The aim is to find, among 11 crystals of space group I4/mmm, one whose shear modulus is 13.94 GPa within 0.90 GPa. Candidates are done one at a time, with SevenNet-0 in SevenNet 0.13.0.

The table below gives the volume per atom of each candidate, taken from earlier calculations.

\begin{tabular}{lr}
\hline
candidate & volume per atom (Å³) \\
\hline
Bi2SeO2 & 19.08 \\
SrCaBi & 37.06 \\
TaW2Mo2 & 16.58 \\
MnAl4Ag & 17.04 \\
Ni5Au3 & 13.71 \\
Cu4Ag5 & 15.35 \\
K2CaH4 & 19.78 \\
HfCu2Si2 & 14.24 \\
Ba4ZrHfTi2O12 & 14.11 \\
LiAgO & 13.90 \\
K2CdH4 & 16.43 \\
\hline
\end{tabular}

In crystals of space group I4/mmm, volume per atom and shear modulus mostly move in opposite directions, according to earlier results. So a larger volume per atom points to a lower shear modulus. This guides the choice. The search starts with Bi2SeO2, whose shear modulus is 24.37 GPa. The result lies above the target. Next is K2CaH4, with a larger volume per atom of 19.78 Å³. It gives 13.45 GPa. This crystal meets the target of 13.94 GPa. The search stops here.